The target is a mean nearest-neighbour distance of 2.070 Å for HfO2 (P2_1/c), with an accepted deviation of 0.001 Å. The required pressure is found from a series of WC calculations in SIESTA. The available settings are limited to 0, 3, 6 and 9 GPa, and no runs are possible at other values.

The initial setting is 9 GPa, for which the calculation gives 2.042 Å.

The next setting is 6 GPa, since the value so far is too low and pressure usually brings the atoms closer together. The run with 6 GPa returns 2.052 Å.

A linear estimate places the target at about 0.6 GPa. Since 0 GPa is the nearest setting available, the next run is made there, with a result of 2.070 Å.

This is within the tolerance around the target of 2.070 Å, and the search is ended after three runs.